**Screening crystals of space group C222 for a target density of states near the Fermi level**

Task: among 15 crystals of space group C222, locate one whose density of states near the Fermi level lies within 0.009 states/eV per atom of 0.255 states/eV per atom. Each candidate gets its own r2SCAN calculation in the unnamed code.

Each candidate comes with a known mean atomic mass, as follows:

| candidate | mean atomic mass (u) |
|---|---|
| Zr2Ni2PtRuSi4 | 71 |
| TiTa2Si6 | 64 |
| ZnNiSn8 | 107 |
| TiNb2Si6 | 45 |
| Ti2NbGe6 | 69 |
| Ti2WSi6 | 50 |
| AuSn2Sb2 | 136 |
| AgAuSn8 | 125 |
| Ti2TaGe6 | 79 |
| TaNb2Ge6 | 89 |
| CuAgSn8 | 112 |
| AuSn2Bi2 | 170 |
| HfTa2Si6 | 79 |
| TiV2Si6 | 35 |
| Zr2TaGe6 | 89 |

The choice follows a trend from earlier results: in crystals of space group C222, the mean atomic mass and density of states near the Fermi level mostly rise together, so a higher mean atomic mass points to a higher density of states near the Fermi level. First candidate: Ti2NbGe6. Its density of states near the Fermi level comes out at 0.330 states/eV per atom. That is too high, so we move to a crystal with a lower mean atomic mass: TiNb2Si6, at 45 u. It gives 0.242 states/eV per atom. From the last two results, a straight line places the target at a mean atomic mass of about 49 u. Ti2WSi6, with 50 u, lies closest and yields 0.260 states/eV per atom. This crystal is the one the search looks for, so it stops here.